This section finds the biaxial strain in the (0001) plane giving Zr (hcp) a maximum zone-centre phonon frequency without LO shift of 162 cm⁻¹, within 1 cm⁻¹, using r2SCAN calculations in VASP 6.6.1. The data set contains runs at -3.6, -2.4, -1.2 and 0 % and at no other settings.

At 0 %, the first calculation yields 144 cm⁻¹.

After the first run, at a boundary setting, the value fell short of the target. The search continues on the one remaining side with -2.4 %, which yields 157 cm⁻¹.

The last two runs, joined by a straight line, give an estimate of -3.3 %. At -3.6 %, the nearest setting available, the result is 162 cm⁻¹.

The result matches 162 cm⁻¹ within the tolerance. The search ends after three runs.